Pressure as a control parameter for the volume per atom of RuO2 (rutile)

Aim of this experiment: find the pressure that brings the volume per atom of RuO2 (rutile) to 9.98 Å³ (tolerance 0.02 Å³). Method: PBEsol, as implemented in VASP 6.6.1. For this question, only the settings 0, 3, 6 and 9 GPa are open to us in the runs.

We start at 6 GPa and obtain 10.08 Å³. Known from physics: pressure lowers the volume per atom. With the current value too high, the search moves to 9 GPa and obtains 9.98 Å³. The result is within the tolerance, which completes the search. In total we made two runs.